**Search over biaxial strain in the (11-20) plane for a chosen mean nearest-neighbour distance of LaCuO2 (R-3m)**

I search for the biaxial strain in the (11-20) plane that gives LaCuO2 (R-3m) a mean nearest-neighbour distance of 1.980 Å (tolerance 0.003 Å), calculating with r2SCAN in the unnamed code. My calculations are restricted to -3, -1.5, 0, +1.5 and +3 %, so the answer has to come from those runs.

At 0 % the first run gives 1.958 Å.

Stretching a crystal usually moves its atoms apart. With the current value too low, that points me to +1.5 %, and the run there gives 1.969 Å.

The linear estimate from the last two runs is about +3.0 %. Nearest setting available: +3 %. Result: 1.981 Å.

The result matches the target of 1.980 Å closely enough, so I end the search.

I list the runs above again in the table, in the order in which they were made.

```
strain (%)  mean nearest-neighbour distance (Å)
0                                         1.958
1.5                                       1.969
3                                         1.981
```